The question is what pressure brings the elastic constant C13 of ZrGeO4 (I4_1/a) to 150 GPa, give or take 3 GPa. It is settled by PET-OMAD-S calculations in UPET. The available settings are 0, 5, 10 and 15 GPa, and no others.

The first run, at 10 GPa, gives 168 GPa.

Too high. The direction is not yet known, so a second run is made at 5 GPa. It gives 151 GPa. That is within the tolerance, so the search ends here.